**Screening crystals of space group C2 that contain oxygen by their shear modulus**

The task is to find, among 12 crystals of space group C2 that contain oxygen, a crystal whose shear modulus is 35.31 GPa, allowing a deviation of 1.00 GPa. We calculate the candidates one after another with SevenNet-l3i5 in SevenNet. Earlier calculations have already given the formation energy of every candidate. These values are collected in the following table.

| candidate | formation energy (eV/atom) |
|---|---|
| TiC2O6 | -1.600 |
| Sc4Se2SO3 | -2.398 |
| Cu2As2O7 | -0.900 |
| YAlSi2O7 | -3.013 |
| Au2AsPO8 | -0.999 |
| YScTa2O8 | -3.181 |
| La2TaNbO8 | -3.177 |
| K4IrRuO6 | -1.092 |
| LaScSi2O7 | -3.175 |
| LuYSi2O7 | -3.251 |
| CaZn2O3 | -1.870 |
| Li4AlGa2InO8 | -2.102 |

Among crystals of space group C2 that contain oxygen, a higher formation energy has mostly gone together with a lower shear modulus in earlier results. This helps us decide which candidate to try next.

1. We begin with Cu2As2O7. Its shear modulus comes out as 26.32 GPa.
2. This is too low, so we next choose a crystal with a lower formation energy: TiC2O6, whose formation energy is -1.600 eV/atom. It gives 37.16 GPa.
3. We are above the target, so we look for a higher formation energy. The choice falls on K4IrRuO6, with -1.092 eV/atom, which gives 34.99 GPa.

This is the crystal we were looking for, and the search ends here after three runs.